For Zr2ZnInNi (Cmmm), the pressure is changed until the lattice parameter b is 10.3143 Å, within 0.0100 Å. All runs are done with PBE in VASP 6.6.1. Only the values 0, 2.5, 5 and 10 GPa can be sampled in the calculations.

The first run, at 0 GPa, gives 10.3949 Å.
The last value was too high. It is known that pressure usually shortens the lattice parameters. This points to 5 GPa as the next setting. The run gave 10.2462 Å.
The last two runs, joined by a straight line, point to about 2.7 GPa. At 2.5 GPa, the nearest available setting, the result is 10.3162 Å.
This value is close enough to the target. The search is complete after three runs.